At what pressure does the lattice parameter c of AuSn (NiAs type) come to 5.5100 Å, within 0.0030 Å? This is answered by calculations with PBEsol, carried out in VASP. Within this data set, results can only be looked up at 0, 1, 2 and 4 GPa.

The first run, at 0 GPa, gives 5.5385 Å. The current value is too high, and pressure usually shortens the lattice parameters. The search therefore moves to 1 GPa, which gives 5.5240 Å. A linear estimate from the last two runs gives about 2.0 GPa. The next run is therefore at 2 GPa, the nearest available setting, and the result is 5.5102 Å. This is within the tolerance, and the search ends after three runs.